Calculations with PET-OMAD-S in UPET 0.3.1 serve to locate the pressure at which BaTiO3 (P4mm) reaches a volume per atom of 12.1 Å³, within 0.1 Å³. The available settings were limited to 0, 2, 4 and 8 GPa.

At 0 GPa, the first run yields 12.7 Å³. So far the result is too high, and because pressure lowers the volume per atom, the search moves to 2 GPa. There the calculation gives 12.5 Å³. Since the value moved toward the target without reaching it, the setting is pushed on to 8 GPa. The result is 12.0 Å³. Here the target of 12.1 Å³ is met within the tolerance, after three runs in total. Exactly 12.1 Å³ would, by interpolation between the runs, correspond to about 6.80 GPa.